Dependence of the mean nearest-neighbour distance of Zn2Cd2SeS3 (R3m) on strain along [0001] under uniaxial stress

This section finds the strain along [0001] under uniaxial stress giving Zn2Cd2SeS3 (R3m) a mean nearest-neighbour distance of 2.442 Å, within 0.001 Å, using SevenNet-0+D3(BJ) calculations in SevenNet. No runs are provided outside the set -1.5, 0, +1.5 and +3 %.

A first calculation at 0 % gives 2.425 Å. Value so far: too low. Physically, stretching a crystal usually moves its atoms apart. The search therefore moves to +3 %, with the result 2.442 Å. This is within the tolerance, and the search ends.